Search among films that contain rhodium for a crystal with a given maximum atomic spin moment

Which of 12 films that contain rhodium has a maximum atomic spin moment of 1.83 μB, within 0.10 μB? I calculate the maximum atomic spin moment candidate by candidate with PBEsol in GPAW.

The table below lists the density of states near the Fermi level of each candidate, taken from earlier calculations.

\begin{tabular}{lrrr}
\hline
candidate & crystal structure & film & DOS within 0.2 eV of the Fermi level (states/eV per atom) \\
\hline
NiRh2(110) & – & 8 Å, Ni at the surface & 1.694 \\
MnRh(110) & CsCl type & 10.6 Å & 1.085 \\
Ni2Cu2Rh(001) & – & 12 Å, Rh at the surface & 1.216 \\
MnFeRh2(110) & – & 8 Å, Fe at the surface & 1.058 \\
CoRh(10-10) & NiAs type & 6.8 Å & 1.441 \\
Co2Rh(10-10) & P-3m1 & 8.9 Å & 1.259 \\
Fe2CoRh(110) & P4/mmm & 8.2 Å & 0.754 \\
TiFeRh2(110) & – & 8 Å, Ti at the surface & 1.022 \\
Ni2Rh3(001) & – & 9 Å, Ni at the surface & 1.528 \\
Co2PdRh(001) & – & 9 Å, Rh at the surface & 1.259 \\
MnRh2Sn(110) & Heusler & 6.6 Å & 0.730 \\
Zr2Fe3Rh5(110) & – & 10 Å, Zr at the surface & 1.029 \\
\hline
\end{tabular}

For films that contain rhodium, earlier results show the density of states near the Fermi level and the maximum atomic spin moment mostly moving in opposite directions: a higher density of states near the Fermi level, a smaller maximum atomic spin moment. I choose the candidates with this in mind.

Run 1: MnFeRh2(110), with a maximum atomic spin moment of 3.14 μB. Since the result exceeds the target, I choose CoRh(10-10), with a higher density of states near the Fermi level of 1.441 states/eV per atom. It yields 1.85 μB. This is the crystal sought. The search is complete.